For 10 crystals of three elements I look for an elastic constant C44 of 44 GPa, allowing 1 GPa. The elastic constant C44 is calculated in VASP with BEEF-vdW, one candidate after another. The following table collects the mean nearest-neighbour distances of the candidates, taken from earlier calculations.

| candidate | structure | mean nearest-neighbour distance (Å) |
|---|---|---|
| ScAuTe2 | R-3m | 2.7017 |
| TlAgS2 | I-42d | 2.6025 |
| CuPd2Ge | Heusler | 2.6712 |
| Ba3InO | Pm-3m | 3.0036 |
| Y3AlO | Pm-3m | 2.5644 |
| HfSiS4 | I4_1/amd | 2.2133 |
| ScAuO2 | R-3m | 2.0996 |
| YGaO3 | cubic perovskite | 2.0808 |
| TlCuS2 | P-4m2 | 2.4240 |
| AlAgTe2 | I-42d | 2.7127 |

The choice is guided by a trend seen earlier for crystals of three elements. Where the mean nearest-neighbour distance is larger, the elastic constant C44 is mostly lower.

For AlAgTe2, the first candidate, the result is 21 GPa.

Since the result lies below the target, I choose a candidate with a smaller mean nearest-neighbour distance. It is TlCuS2 (2.4240 Å), and the result is 27 GPa.

Too low. I therefore pick HfSiS4, whose mean nearest-neighbour distance is smaller at 2.2133 Å, and obtain 50 GPa.

The search ends without a match. From the results so far and the rule that guided the search, the wanted crystal should have a mean nearest-neighbour distance between 2.2133 Å and 2.4240 Å, but none of the untried candidates falls in that range. The closest result was that of HfSiS4, at 50 GPa.